## Selecting films with (11-20) faces by ionisation energy

Target: an ionisation energy of 6.25 eV (within 0.09 eV) among 8 films with (11-20) faces. Candidates are calculated one at a time with HSE06 using the unnamed plane-wave code. Before these calculations, all structures had been relaxed with LDA. Earlier calculations provide the band gap for all candidates, as shown here.

```
candidate        crystal structure                    film  band gap (eV)
In2S3(11-20)                   R-3                  12.9 Å           2.05
MgSnN2(11-20)                  R3m                  10.1 Å           1.19
Ga2SbP(11-20)                    –   8 Å, P at the surface           1.93
Ga2SbAs(11-20)                   –  8 Å, As at the surface           1.76
Si2Ge3Sn(11-20)               P3m1         8.0 Å, H-capped           1.75
GaSb(11-20)                      –  8 Å, Sb at the surface           1.45
ScInO3(11-20)                  R-3                  10.7 Å           3.91
Zn2AsBr(11-20)                 R3m                   4.0 Å           3.28
```

Within films with (11-20) faces, earlier data link a larger band gap with a higher ionisation energy in most cases. This guides the choice, and the rule is not applied beyond films with (11-20) faces.

The search begins with ScInO3(11-20), whose ionisation energy comes out at 7.50 eV.

Above target, so a smaller band gap is needed. Zn2AsBr(11-20), at 3.28 eV, gives 6.19 eV.

This matches the target of 6.25 eV within the tolerance, so the crystal is the one looked for.